This search targets an elastic constant C11 of 429.1 GPa, within 3.0 GPa, for KTaO3 (cubic perovskite). The variable is the pressure, and PET-OMAD-S calculations in UPET 0.3.1 supply each value. We restrict the runs to 0, 2, 4 and 6 GPa, and no intermediate settings are computed.

The search starts at 4 GPa, where the result is 467.1 GPa.

We need a second point to find the direction, as the result is too high. At 6 GPa, the calculation yields 485.2 GPa.

The two most recent runs define a straight line that meets the target at about -0.2 GPa. The run at 0 GPa, the nearest available setting, gives 428.9 GPa.

With this result inside the tolerance, the search concludes.